The search covered 12 crystals of space group P4mm, and the aim was a bulk modulus of 164.93 GPa, within 5.00 GPa. The bulk modulus was obtained for each candidate in turn with r2SCAN in the unnamed code. For each candidate, the formation energy was available from previous calculations, as the table shows.

```
candidate  formation energy (eV/atom)
WMoSi2Ge2                       −0.16
Ba2TiPbO6                       −2.66
TiTaW2                           0.00
TaCuW2                           0.16
Th2BrN2Cl                       −2.37
ZrTiPb2O6                       −2.63
TiMoGe2                         −0.28
TiTaAlMo                        −0.31
TaAlCoRu                        −0.48
Cu2PtRh                         −0.02
TiAlAg2                         −0.15
AlCuIrRu                        −0.21
```

Among crystals of space group P4mm, a higher formation energy had mostly gone with a higher bulk modulus in earlier results. The choice of candidates followed this trend. The first crystal calculated was Th2BrN2Cl. Its bulk modulus came out at 63.88 GPa. This was too low, so a crystal with a higher formation energy was taken next: TiTaAlMo, whose formation energy was −0.31 eV/atom. It gave 168.02 GPa. The crystal examined last was accordingly the one being looked for.